At which biaxial strain in the (110) plane does the density of BaLiTeF (P4/nmm) reach 4.975 g/cm³, within 0.007 g/cm³? This is answered here by calculations with r2SCAN in VASP. The data set covers the settings -2.4, -1.6, -0.8 and 0 % and no others.

Run one is made at -0.8 %. It gives 4.928 g/cm³. Because stretching a crystal usually lowers its density, a result that is too low tells us which side to search on. The next run uses -2.4 % and gives 5.020 g/cm³.

The last two results, joined by a straight line, reach the target at about -1.62 %. Taking the nearest available setting, -1.6 %, gives 4.975 g/cm³. This is close enough to 4.975 g/cm³ to stop, after three runs in total.

For reference, the runs described in this section are listed below in the order they were performed.

| strain (%) | density (g/cm³) |
|---|---|
| -0.8 | 4.928 |
| -2.4 | 5.020 |
| -1.6 | 4.975 |